At which pressure does the minimum optical phonon frequency of NiAu3 (Cu3Au type) come to 101.7 cm⁻¹, within 0.5 cm⁻¹? We find out with PBEsol in VASP 6.6.1. The runs exist for 0, 2, 4, 6 and 8 GPa, and for no other settings.

We begin with 2 GPa. This gives 94.2 cm⁻¹. We fall short of the target. A second run at 6 GPa shows the direction. It gives 99.5 cm⁻¹. A straight line through the last two runs reaches the target at about 7.7 GPa. The nearest available setting is 8 GPa. It gives 102.0 cm⁻¹. This meets the target of 101.7 cm⁻¹. The search ends.